The aim is the share of Cl replaced by Br at which the volume per atom of HfTiCl8 (P2) comes to 30.551 Å³, within 0.200 Å³. The runs use PBE+D3(BJ) in VASP. The accessible settings are limited to 0, 12.5, 62.5, 75 and 100 %.

A first calculation at 62.5 % returns 29.153 Å³. One run cannot show the direction for a value below the target. A run at 100 % is added and gives 30.684 Å³. That result meets the target of 30.551 Å³ within the tolerance. The search stops after two runs. Between the runs, interpolation gives about 96.7 % for a value of exactly 30.551 Å³.